## Selecting from crystals of space group Pm by density

The task: find, among 15 crystals of space group Pm, a crystal whose density equals 8.381 g/cm³ to within 0.200 g/cm³. RPBE calculations in SIESTA handle one candidate at a time.

For each candidate, the mean atomic mass is already known:

```
candidate,mean atomic mass (u)
Al3Ga3Ni2Pt2,80
AlGa6InP8,50
ZrNb3Si4,60
Zn2Cd2SeS3,66
Ta2NbVO10,48
MgZnCd2O4,47
Co2Pd2Si3Ge,61
Co2Ni2Si3Ge,49
Co2Ni2PtSi3,64
WSnO5,55
ZrTi3Si4,43
PdPtSi,110
NiPd4PtSi3,85
TiWO5,45
Mg2Zn2SeS3,44
```

We let earlier results guide the choice: for crystals of space group Pm, the density is mostly higher where the mean atomic mass is higher.

The search begins with AlGa6InP8 and obtains 3.739 g/cm³.

Too low, so we turn to a higher mean atomic mass and pick NiPd4PtSi3 (85 u). The result is 9.760 g/cm³.

A linear estimate from the last two results suggests a mean atomic mass of roughly 77 u. The closest remaining candidate is Al3Ga3Ni2Pt2 (80 u), which yields 8.385 g/cm³.

This meets the target 8.381 g/cm³, so this crystal is the one we look for. The search ends after three runs.